We calculate the density of 11 crystals with the fluorite structure with r2SCAN in VASP 6.6.1, one candidate at a time, until one comes within 0.1 g/cm³ of 6.2 g/cm³.

For every candidate the mean atomic mass is known in advance, as shown here.

```
candidate,mean atomic mass (u)
HgI2,151
AlAs2,59
PtSb2,146
PbTe2,154
ZrO2,41
TiTe2,101
MgI2,93
ZnBr2,75
CrO2,28
ZrSb2,112
BaF2,58
```

Previous results for crystals with the fluorite structure show density mostly increasing with mean atomic mass, so the candidates are chosen with that in mind.

1. Our first calculation is for BaF2, with a result of 4.8 g/cm³.
2. Since we fell short, the next choice is MgI2, with a higher mean atomic mass of 93 u. Its result is 4.4 g/cm³.
3. For MgI2, the value went the wrong way despite the rule of thumb. The mean atomic mass does not tell the whole story. We need to go up, so we try PtSb2, whose mean atomic mass of 146 u is higher. The calculation gives 10.2 g/cm³.
4. The last two results, joined by a straight line, point to a mean atomic mass near 109 u. Running ZrSb2, whose mean atomic mass of 112 u is the nearest among those left, gives 6.5 g/cm³.
5. A linear estimate from the last two results points to a mean atomic mass of roughly 109 u. We take TiTe2, at 101 u the nearest one left, and obtain 6.2 g/cm³.

This crystal meets the target within the tolerance. The search took five runs in total.